**Choosing pressure to set the density of ZrTiTa2Si4 (Pmmm)**

Using PBEsol in SIESTA 5.4.2, I look for the pressure at which ZrTiTa2Si4 (Pmmm) reaches a density of 8.36 g/cm³, within 0.02 g/cm³. Runs are available at 0, 1.5, 3, 4.5 and 6 GPa and at no other settings.

At 0 GPa, the result is 8.12 g/cm³. The value so far is too low. Since pressure raises the density, I moved to 3 GPa, which gives 8.28 g/cm³.

The linear estimate from the last two runs is about 4.5 GPa. I run the closest setting, 4.5 GPa, and get 8.35 g/cm³. The value is close enough to 8.36 g/cm³, so I end the search after three runs.